Aim: to find the biaxial strain in the (0001) plane at which the mean nearest-neighbour distance of MnFe3Co2 (P-3m1) reaches 2.4030 Å, within 0.0010 Å. Method: PBEsol calculations in VASP. The available settings are limited to 0, +0.5, +1 and +1.5 %, and each run uses one of these.

Starting at +1.5 %, the calculation yields 2.3963 Å. Since the result at the extreme setting was already too low, the search continues on the one remaining side with +0.5 %, which gives 2.4104 Å.

On a linear estimate the target lies at about +1.02 %. Of the settings available, +1 % is nearest. It gives 2.4032 Å. With this result inside the tolerance, the search is concluded.